At which biaxial strain in the (0001) plane does the density of states near the Fermi level of AgPtRu2 (P3m1) reach 0.723 states/eV per atom, within 0.006 states/eV per atom? I answer this with PBEsol calculations in VASP 6.6.1. Runs are possible at -3, -1.5, 0, +1.5 and +3 %, and at no settings outside this list.

The first run, at 0 %, gives 0.686 states/eV per atom.

Too low so far. I need a second point to see the direction, and the run at −3 % gives 0.656 states/eV per atom.

A linear estimate from the last two runs puts the target near +3.7 %, so I run at +3 %, the closest setting available. It gives 0.738 states/eV per atom.

The straight line through the last two results crosses the target at about +1.9 %. At the nearest setting, +1.5 %, I get 0.709 states/eV per atom.

Neither +1.5 % nor +3 % is close enough, although the target of 0.723 states/eV per atom lies between their results and no setting sits between them. The better of the two is +1.5 % at 0.709 states/eV per atom. Drawing a straight line between the two results, I estimate about +2.2 %.